Search over strain along [010] under uniaxial stress for a set mean nearest-neighbour distance of SnPbSe2 (Amm2)

Question: at which strain along [010] under uniaxial stress does the mean nearest-neighbour distance of SnPbSe2 (Amm2) reach 2.7932 Å, within 0.0006 Å? Calculations with rev-vdW-DF2 in VASP are used to find out. Runs can be done only at -1, 0, +1 and +2 %.

First run at 0 %: 2.7969 Å.
Too high so far, and one run does not show which way to go. A second run at +1 % gives 2.7931 Å.
Close enough to 2.7932 Å. Stopped after two runs.